A crystal with a mean nearest-neighbour distance of 2.70 Å, to within 0.03 Å, is to be found among 11 crystals that contain tungsten. Each candidate is calculated in turn with PET-OMAD-S in UPET.

Known values of the mean atomic mass for the candidates are given in the following table.

| candidate | mean atomic mass (u) |
|---|---|
| NbW7 (Pm-3) | 172 |
| W2Mo3 (Fmmm) | 131 |
| WTeO6 (R-3) | 51 |
| WSe3 (ReO3 type) | 105 |
| TaWAs4 (Cmmm) | 111 |
| WPbSe4 (I4_1/a) | 118 |
| ReWO6 (P4/mbm) | 58 |
| Na2ZrWS4 (P-6m2) | 56 |
| W3Si5Ge (Cm) | 85 |
| TiTaW2N4 (P3m1) | 82 |
| AlWCO (P3m1) | 60 |

For crystals that contain tungsten, earlier results indicate that the mean atomic mass and the mean nearest-neighbour distance mostly rise together. Candidates were therefore chosen on this basis.

The first candidate is WTeO6, and its mean nearest-neighbour distance comes out as 1.91 Å.

A crystal with a higher mean atomic mass is required, as the last value is too low. W2Mo3, whose mean atomic mass is 131 u, yields 2.71 Å.

The search ends with W2Mo3, which gives 2.71 Å. Two runs were needed.